Tuning the volume per atom of Ge3SnSe4 (C2/m) through the biaxial strain in the (001) plane

The question here is which biaxial strain in the (001) plane brings the volume per atom of Ge3SnSe4 (C2/m) to 23.730 Å³ within 0.030 Å³. It is answered with r2SCAN calculations in GPAW. At settings other than -1, -0.5, 0, +0.5 and +1 %, no runs could be done.

Starting at −1 % gives a value of 23.111 Å³.

Up to this point the value was too low. It is known that stretching a crystal usually gives it more volume, so the search moved to −0.5 % and obtained 23.269 Å³.

The last two runs give a linear estimate of about +0.96 %. The nearest setting to this is +1 %, where the result is 23.738 Å³.

This is within the tolerance, so the search ended after three runs.